The aim is to find the biaxial strain in the (001) plane at which Ti4Si3Ge (P2/m) has a volume per atom of 14.43 Å³, within 0.02 Å³. Each run is a PBEsol calculation in VASP. Runs are possible at -2.4, -1.6, -0.8 and 0 % only.

The search begins at 0 %, which gives 14.55 Å³.

The current value is too high. Since stretching a crystal usually gives it more volume, the next run uses -0.8 %, which gives 14.42 Å³. This matches the target within tolerance. Two runs in total.